**Share of Ca replaced by Pb as a control on the lattice parameter a of CaSe (rock salt)**

We ask at which share of Ca replaced by Pb the lattice parameter a of CaSe (rock salt) reaches 6.091 Å, within 0.010 Å, and answer this with vdW-DF-C09 calculations in SIESTA. Calculations are available only at the following settings: 0, 25, 50, 75 and 100 %.

The first run, at 25 %, gives 5.959 Å.

This is too low, and a single run does not show which way to go, so a second run is made at 0 %. It gives 5.873 Å.

A straight line through the last two runs reaches the target at about 63 %. The nearest available setting is 75 %, which gives 6.094 Å.

With the result now inside the tolerance, the search ends. It required three runs in all.